Which of 11 crystals of three elements has a maximum zone-centre phonon frequency without LO shift of 730.8 cm⁻¹, within 20.0 cm⁻¹? The maximum zone-centre phonon frequency without LO shift is calculated with PBEsol in the unnamed code, one candidate at a time.

For each candidate, the bulk modulus from earlier calculations is as follows.

<table>
<tr><th>candidate</th><th>bulk modulus (GPa)</th></tr>
<tr><td>AlRe2B2 (Cmmm)</td><td>298.7</td></tr>
<tr><td>Ac2ZnPb (Heusler)</td><td>46.5</td></tr>
<tr><td>Ta2NbGe3 (P-3m1)</td><td>162.0</td></tr>
<tr><td>NiCu2Pt (P4/mmm)</td><td>213.6</td></tr>
<tr><td>MgCO3 (R-3c)</td><td>110.9</td></tr>
<tr><td>In6AsP5 (P3m1)</td><td>64.9</td></tr>
<tr><td>SnPb2S3 (P-3m1)</td><td>59.8</td></tr>
<tr><td>CoRuSi2 (P4/mmm)</td><td>254.7</td></tr>
<tr><td>Ru4Si3C (R3)</td><td>227.7</td></tr>
<tr><td>ZnSnTe2 (Cm)</td><td>45.6</td></tr>
<tr><td>InNiAu2 (I-4m2)</td><td>155.3</td></tr>
</table>

Earlier results show a pattern for crystals of three elements. Those with a higher bulk modulus mostly also have a higher maximum zone-centre phonon frequency without LO shift, which guides the next pick. The search starts with SnPb2S3, which gives 234.3 cm⁻¹. The result falls short, so the search moves to a higher bulk modulus: Ta2NbGe3 (162.0 GPa) yields 255.2 cm⁻¹. Too low, so next is CoRuSi2, with its higher bulk modulus (254.7 GPa). It comes out at 467.4 cm⁻¹. To bring the value up, AlRe2B2 follows, whose bulk modulus of 298.7 GPa is higher. Result: 769.2 cm⁻¹. After four runs, the search stops without a result. The results so far and the rule behind the search put the bulk modulus of the wanted crystal between 254.7 GPa and 298.7 GPa. No untried candidate lies in that range. The closest result was AlRe2B2, with 769.2 cm⁻¹.